The question was at which shear strain between [100] and [001] SiGe2Pb (Pmm2) would have a mean nearest-neighbour distance of 2.5047 Å, to within 0.0007 Å. Calculations with MACE-MPA-0 in MACE 0.3.16 were used to answer it. Calculations could be done only for the settings 0, +2.25, +4.5 and +6.75 %, and no values between or beyond these were available.

A first run was made at 0 %. It gave 2.5184 Å. Since the first run had been at the end of the available settings and its value was too high, the remaining candidates all lay on one side. Running +2.25 % next gave 2.5135 Å.

A straight line through the last two runs reached the target at about +6.3 %. The nearest available setting was +6.75 %, which gave 2.5048 Å. Since this lay within the tolerance, no further runs were needed, and three runs had been made in total.